We look for the share of Al replaced by Zn at which Al2FeIr (Heusler) has a lattice parameter a of 5.850 Å. A deviation of up to 0.001 Å is accepted. Each run is a PBEsol calculation with VASP. The list of possible settings is fixed: 0, 6.25, 12.5 and 25 %. Runs at other settings are not possible.

At 12.5 %, the first calculation gives 5.854 Å. This is too high. One run does not show which way to go, so we try 6.25 % next. It gives 5.849 Å. The result falls within the tolerance. The search is done, with two runs in total.